The question for MoB2 (R-3m) is which biaxial strain in the (0001) plane puts its mean nearest-neighbour distance at 1.945 Å, allowing 0.001 Å either way. We find out with PBEsol calculations in the unnamed plane-wave code. Only the settings 0, +0.5, +1 and +1.5 % were available for the calculations.

At +0.5 %, the first calculation gives 1.934 Å. The value so far is too low. Since stretching a crystal usually moves its atoms apart, the next setting should lie on the side that corrects this, so we try +1 %, which gives 1.940 Å. Going by a straight line through the last two runs, the target lies at about +1.42 %. So the next run is at +1.5 %, the nearest possible setting, which gives 1.945 Å. With this result inside the tolerance, we can stop the search.